Calculations with PBEsol in GPAW 26.7.0 are made for one candidate at a time, to find which of 16 crystals that contain indium has a minimum optical phonon frequency of 134 cm⁻¹ within 3 cm⁻¹.

The table below lists the bulk modulus of the candidates as known from earlier calculations.

```json
[
  {"candidate": "Sc5InN6", "structure": "P4/mmm", "bulk modulus (GPa)": 207.9},
  {"candidate": "GaIn4Sb5", "structure": "Imm2", "bulk modulus (GPa)": 45.4},
  {"candidate": "AlInS3", "structure": "R3c", "bulk modulus (GPa)": 89.1},
  {"candidate": "Cs2InAgBr6", "structure": "Fm-3m", "bulk modulus (GPa)": 28.8},
  {"candidate": "VInC2", "structure": "R3m", "bulk modulus (GPa)": 148.3},
  {"candidate": "YIn3", "structure": "Cu3Au type", "bulk modulus (GPa)": 64.5},
  {"candidate": "InCuSe2", "structure": "P-4m2", "bulk modulus (GPa)": 64.0},
  {"candidate": "LiIn3P2Te2", "structure": "P-4m2", "bulk modulus (GPa)": 41.7},
  {"candidate": "Ga5InAs6", "structure": "P3m1", "bulk modulus (GPa)": 65.8},
  {"candidate": "AlInSbN", "structure": "P3m1", "bulk modulus (GPa)": 72.5},
  {"candidate": "AlIn3As4", "structure": "P-43m", "bulk modulus (GPa)": 60.7},
  {"candidate": "AlIn5P6", "structure": "P-4m2", "bulk modulus (GPa)": 71.0},
  {"candidate": "AlGaInAs3", "structure": "P3m1", "bulk modulus (GPa)": 65.5},
  {"candidate": "In3As2P", "structure": "C222_1", "bulk modulus (GPa)": 59.7},
  {"candidate": "In3SbAsP", "structure": "Cm", "bulk modulus (GPa)": 55.0},
  {"candidate": "InAuTe2", "structure": "P3m1", "bulk modulus (GPa)": 48.6}
]
```

Among crystals that contain indium, a higher minimum optical phonon frequency is mostly seen where the bulk modulus is higher, according to earlier results. This guides the selection. The search starts with YIn3, giving 95 cm⁻¹. The result falls short of the target, and a candidate with a higher bulk modulus is therefore chosen, namely AlInS3 (89.1 GPa). It yields 86 cm⁻¹. Against the rule of thumb, the result for AlInS3 lies further from the target, so other factors besides the bulk modulus must play a role. The search continues. As the value is too low, VInC2 is calculated next, its bulk modulus being higher at 148.3 GPa. The result is 132 cm⁻¹. This crystal matches the target of 134 cm⁻¹, and the search is stopped.